### Selection of a crystal from crystals of space group Fm-3m by its linear thermal expansion coefficient at 300 K

The question is which of 10 crystals of space group Fm-3m has a linear thermal expansion coefficient at 300 K of 6.1 ×10⁻⁶/K, within 0.3 ×10⁻⁶/K. The linear thermal expansion coefficient at 300 K is calculated with PET-OMAD-S in UPET 0.3.1, one candidate at a time.

The bulk modulus of each candidate is known from earlier calculations. The values are listed below.

```json
[
  {"candidate": "Cu6AuPd", "bulk modulus (GPa)": 164.5},
  {"candidate": "Sc6In2CN", "bulk modulus (GPa)": 103.5},
  {"candidate": "BaSr3", "bulk modulus (GPa)": 10.4},
  {"candidate": "Nb3V", "bulk modulus (GPa)": 148.3},
  {"candidate": "Cr3Mo", "bulk modulus (GPa)": 251.4},
  {"candidate": "TaNbIr6", "bulk modulus (GPa)": 313.7},
  {"candidate": "KW3", "bulk modulus (GPa)": 172.7},
  {"candidate": "VCr3", "bulk modulus (GPa)": 229.1},
  {"candidate": "Nb3Mo", "bulk modulus (GPa)": 171.7},
  {"candidate": "TiTaRh6", "bulk modulus (GPa)": 255.1}
]
```

The choice of candidates relies on earlier results for crystals of space group Fm-3m. There, the linear thermal expansion coefficient at 300 K mostly falls as the bulk modulus rises. Those with a higher bulk modulus mostly have a smaller linear thermal expansion coefficient at 300 K.

The first calculation is for VCr3. The result is 8.1 ×10⁻⁶/K. Too high. The next pick is TiTaRh6, whose bulk modulus is higher, at 255.1 GPa. It gives 8.4 ×10⁻⁶/K. Against expectation, TiTaRh6 moved the result away from the target. The bulk modulus does not explain everything. Since the value is too high, TaNbIr6 follows. Its bulk modulus of 313.7 GPa is higher. The calculation gives 6.0 ×10⁻⁶/K. Its value meets the target of 6.1 ×10⁻⁶/K within the tolerance. The search stops with this crystal.